### Search among films that contain aluminium for a target electron affinity

An electron affinity of 3.44 eV, within 0.06 eV, is the target of this search among 12 films that contain aluminium. For each candidate, the electron affinity is obtained from a separate PBE calculation in VASP 6.6.1. Below, each candidate is listed with its band gap from earlier calculations.

| candidate | crystal structure | film | band gap (eV) |
|---|---|---|---|
| AlGa4SbAs4(100) | Imm2 | 8.3 Å | 0.8 |
| AlInSbP(11-20) | R3m | 8.5 Å | 0.9 |
| Al2GaIn2P5(010) | Cm | 6.0 Å | 0.6 |
| Al4SbAs2P(11-20) | P3m1 | 4.1 Å | 1.8 |
| AlN(10-10) | wurtzite | 5.4 Å | 2.5 |
| Al2Ga3Sb2As3(100) | I-4m2 | 8.4 Å | 0.7 |
| Al4SiO8(001) | C2/m | 7.4 Å | 2.3 |
| AlGa2As3(100) | Imm2 | 8.1 Å | 1.1 |
| AlInSbAs(11-20) | R3m | 6.5 Å | 0.2 |
| InAlN2(100) | Pna2_1 | 14.4 Å | 0.9 |
| Al2BN3(100) | Cmc2_1 | 8.9 Å | 2.7 |
| Al2Ga2Sb3As(11-20) | R3m | 10.8 Å | 0.6 |

The choice of candidates is guided by earlier results for films that contain aluminium, in which a larger band gap mostly goes with a smaller electron affinity.

A first calculation is made for Al2GaIn2P5(010), yielding 4.81 eV. The last result exceeds the target. A candidate with a larger band gap is therefore calculated: Al4SiO8(001) (2.3 eV), which yields 4.17 eV. A larger band gap is sought in the next candidate because the last result lies above the target. This leads to Al2BN3(100), with 2.7 eV, which gives 2.17 eV. From the last two results, a linear estimate points to a band gap of roughly 2.4 eV. Among those left, AlN(10-10) is closest with 2.5 eV. It returns 3.13 eV. The search was concluded without a match after four runs. Based on the results obtained and the rule used to guide the search, the sought crystal is expected to have a band gap between 2.3 eV and 2.5 eV, but none of the untried candidates falls within this range. The closest result was obtained for AlN(10-10), with 3.13 eV.